This page records a search for the thickness of a film with (010) faces that brings the band gap of Zn4TeSeS2 (Cm) to 2.03 eV (tolerance 0.01 eV), using PBE in GPAW 26.7.0. Runs are possible at 4, 6.1, 8.1 and 10.1 Å and at no other settings.

I started at 10.1 Å, which gives 1.90 eV. The next run uses 6.1 Å and gives 2.06 eV. I chose it because the first run, made at the extreme setting, gave a result that was too low, so only settings on one side were left. Between 6.1 Å and 10.1 Å lies the target, so 8.1 Å is next: 2.03 eV. That is within the tolerance, so the search ends here.